**Finding a specified minimum direct gap among crystals of space group P3m1 that contain phosphorus**

The question is which of 12 crystals of space group P3m1 that contain phosphorus has a minimum direct gap of 1.463 eV, within 0.060 eV. We calculate the minimum direct gap for one candidate at a time, with PBE in Elk. Each candidate is listed below with its mean atomic mass, which is known in advance.

```
candidate   mean atomic mass (u)
Al3SbAsP                   51.43
ScInPN                     51.19
InBSbP                     69.59
GaInP2                     61.62
SiSnP2                     52.19
Al3As2P                    43.63
AlBSbP                     47.63
AlGaSbP                    62.36
Al6SbAs2P3                 43.87
Al3AsP2                    36.30
Ga3As2P                    65.00
AlB2AsP2                   30.91
```

To guide the choice, we rely on a trend seen in earlier results for crystals of space group P3m1 that contain phosphorus: where the mean atomic mass is higher, the minimum direct gap is mostly smaller. The first candidate is SiSnP2. Its minimum direct gap comes out as 1.303 eV. The result is below the target. We therefore choose a candidate with a lower mean atomic mass, namely ScInPN (51.19 u), and obtain 0.999 eV. ScInPN does not follow the rule of thumb: its result lies further from the target. This shows that the mean atomic mass is not all that matters. The search continues. Since we are below the target, we move to a lower mean atomic mass. Al6SbAs2P3, at 43.87 u, gives 0.428 eV. The result for Al6SbAs2P3 moved away from the target, against the rule of thumb. So the mean atomic mass is not all that counts. We continue the search. We are below the target and go to a lower mean atomic mass: the calculation for AlB2AsP2, with a mean atomic mass of 30.91 u, yields 1.483 eV. That meets the target of 1.463 eV, so the search stops with this crystal.